Search among crystals that contain tin for a crystal with a specified mean nearest-neighbour distance

We searched 11 crystals that contain tin for a crystal whose mean nearest-neighbour distance equals 2.070 Å to within 0.060 Å, calculating one candidate at a time with PET-MAD-S 1.6 in UPET. The mean atomic mass was already known for every candidate and is listed below.

| candidate | structure | mean atomic mass (u) |
|---|---|---|
| GeSnTeSe | R3m | 99.5 |
| Cs4Sn3PbI12 | Im-3m | 130.9 |
| Si2GeSn3N8 | Pm | 42.6 |
| Rb2SnPbI6 | P4/mmm | 125.8 |
| Hf2Sn2TeSe2S5 | P1 | 86.7 |
| Ge3Sn2Te5 | Cm | 109.3 |
| HfTiSnPbO6 | F-43m | 64.8 |
| TiSnC2 | P-4m2 | 47.6 |
| CdSn3Te4 | P4/mmm | 122.4 |
| K2SnPbH6 | P4/mmm | 41.0 |
| SnC | R-3m | 65.4 |

The choice was guided by earlier results for crystals that contain tin, in which a higher mean atomic mass mostly went with a larger mean nearest-neighbour distance.

The initial candidate, HfTiSnPbO6, gave a mean nearest-neighbour distance of 2.145 Å.

The next candidate, TiSnC2, was chosen for its lower mean atomic mass of 47.6 u, because the previous value was too high. It gave 2.094 Å.

This crystal was therefore the one sought, and the search ended.